Using VASP 6.6.1 at the rVV10 level, we search for the pressure that brings the lattice parameter c of GaIn3Se3S (P3m1) to 16.23 Å within 0.04 Å. The accessible settings are limited to 0, 1, 2 and 4 GPa.

Initially, at 1 GPa, the value is 16.34 Å.

At this stage the result is too high. It is known that pressure usually shortens the lattice parameters. The search therefore moves to 4 GPa, which yields 15.91 Å.

A straight line through the last two runs reaches the target near 1.8 GPa. The nearest available setting, 2 GPa, gives 16.16 Å.

For the target of 16.23 Å, the two neighbouring settings 1 GPa and 2 GPa give results on either side, both outside the tolerance. Closest among them is 2 GPa, with 16.16 Å. Drawing a straight line between the two results gives about 1.6 GPa.